The task is to find a thickness of a film with (001) faces for VNi2 (Immm). At that thickness of a film with (001) faces, the density of states near the Fermi level should be 1.94 states/eV per atom, within 0.04 states/eV per atom. Calculations with WC in FLEUR answer this. The structures came from an earlier relaxation. That relaxation used PBEsol. The settings at which a calculation may be performed are restricted to 3.8, 7.5, 11.3 and 15 Å.

The first run is at 15 Å. It gives 1.08 states/eV per atom. The first value was too low. It came from a setting at the end of the range. Every other setting lies on the same side. We try 11.3 Å and get 1.20 states/eV per atom.

The result came closer to the target. The next run moves further, to 7.5 Å. It yields 1.40 states/eV per atom. Progress, but not enough. The next run goes further, to 3.8 Å. The result is 1.95 states/eV per atom. The target is 1.94 states/eV per atom, and this is within the tolerance. We stop here.